For Sc2Al3In2N7 (R3m), we look for the biaxial strain in the (0001) plane that brings the density to 5.99 g/cm³, allowing a deviation of 0.01 g/cm³, and we do so by running PBEsol calculations in VASP 6.6.1. Here the choice is limited: a run can be performed at -3, -2, -1 and 0 %, and at no other setting.

The first run, at 0 %, gives 5.71 g/cm³. So far the result is too low. Physics tells us that stretching a crystal usually lowers its density, and following that hint we move to -2 %, where the value comes out at 5.90 g/cm³. If we draw a straight line through the last two results, it meets the target at roughly -2.9 %. We therefore run at -3 %, the closest setting available, and obtain 5.99 g/cm³. The result therefore lies close enough to the target of 5.99 g/cm³, and we stop after three runs.

The table below collects all of the runs just described, listed in the order in which they were carried out.

<table>
<tr><th>strain (%)</th><th>density (g/cm³)</th></tr>
<tr><td>0</td><td>5.71</td></tr>
<tr><td>-2</td><td>5.90</td></tr>
<tr><td>-3</td><td>5.99</td></tr>
</table>